At which strain along [11-20] under uniaxial stress does the band gap of ZnS (wurtzite) come to 3.38 eV, within 0.01 eV? We settle this by calculations with HSE06@PBE in GPAW. All structures were first relaxed with PBEsol and then used as they were. Calculations are available only at the following settings: -3.6, -2.4, -1.2 and 0 %.

Starting at 0 %, the result is 3.47 eV.

Starting at the limit of the range, the first run gave too high a value. The remaining settings all lie on one side of it. Of these, −2.4 % comes next. Its run gives 3.38 eV. The result lies within the tolerance of the target value, so no further runs are needed.